**Which of the crystals that contain antimony has the wanted estimated Vickers hardness**

This part records a search among 8 crystals that contain antimony for an estimated Vickers hardness of 5.5 GPa, within 0.1 GPa. Each candidate was calculated on its own with PET-OMat-S in UPET 0.3.1.

From earlier calculations I already have the volume per atom of every candidate. They are listed here:

```
candidate,volume per atom (Å³)
In4Sb2PN (Pmm2),27.77
AlGaIn4Sb6 (Pm),34.31
InB2Sb3 (Imm2),23.11
Ga2InSbAs2 (P3m1),27.90
Al2Ga2SbAs3 (Cm),25.13
AlGa3SbAs3 (Pm),25.31
In3Sb2P (I-4m2),32.98
Al4SbAs2P (P-42m),24.40
```

For crystals that contain antimony, the earlier data suggest a pattern: the volume per atom and the estimated Vickers hardness mostly move in opposite directions. So when I needed a lower estimated Vickers hardness, I looked at candidates with a larger volume per atom. The search began with Ga2InSbAs2, which gave an estimated Vickers hardness of 3.8 GPa. The value lies below the target, so I went on to Al4SbAs2P, whose volume per atom is smaller (24.40 Å³). It gave 5.5 GPa. That matches the target of 5.5 GPa within the tolerance, which makes this crystal the one sought. The search took two runs.